The question is which of 12 films with (11-20) faces has a surface energy of 3.022 J/m², within 0.100 J/m². I calculated the surface energy with PET-OMAD-S in UPET, one candidate at a time. The table below lists the mean nearest-neighbour distance of each candidate, as known from earlier calculations.

| candidate | crystal structure | film | mean nearest-neighbour distance (Å) |
|---|---|---|---|
| CdPbSeS(11-20) | R3m | 6.2 Å | 2.598 |
| ScNbC2(11-20) | R-3m | 6.3 Å | 2.078 |
| GaAuTeSe(11-20) | R3m | 8.6 Å | 2.472 |
| ZrSiC2(11-20) | R3m | 9.9 Å | 1.936 |
| Cs2GeCS(11-20) | P-6m2 | 7.1 Å | 2.752 |
| ZrTi2C(11-20) | P6_3/mmc | 4.5 Å | 2.249 |
| S(11-20) | Pm-3m | 5.3 Å | 2.414 |
| GaInAs2(11-20) | P3m1 | 8.3 Å | 2.501 |
| SiGe2Pb3(11-20) | P3m1 | 4.5 Å | 2.703 |
| Ti4Al2CN(11-20) | P-3m1 | 4.5 Å | 2.176 |
| HfSiC2(11-20) | R3m | 11.5 Å | 1.936 |
| TiBeB(11-20) | P-6m2 | 6.6 Å | 1.992 |

What helps here is that, in earlier results for films with (11-20) faces, a larger mean nearest-neighbour distance has mostly come with a lower surface energy. So the mean nearest-neighbour distance can guide which one to check.

The first calculation is for TiBeB(11-20). It gives 3.410 J/m². That's too high, so next is a crystal with a larger mean nearest-neighbour distance: ScNbC2(11-20), at 2.078 Å. It gives 2.998 J/m². It's within the tolerance, so this is the one. Total: two runs.